Target: a maximum zone-centre phonon frequency without LO shift of 521.29 cm⁻¹ for AlN (rock salt), within 9.00 cm⁻¹. The setting to vary is the biaxial strain in the (110) plane. All runs use PBE in SIESTA 5.4.2. Settings are fixed in advance. They are -4.5, -3, -1.5 and 0 %, and runs are possible at these only.

At 0 %, the first calculation gives 455.78 cm⁻¹.

The first run used the setting at one end of the range. Its value was too low. Only settings on one side remain. The next run uses -3 %. It gives 575.75 cm⁻¹.

A linear estimate from the last two runs points to about -1.6 %. The closest setting that can be used is -1.5 %. The result there is 518.32 cm⁻¹.

The target is met. The search ends here, after three runs.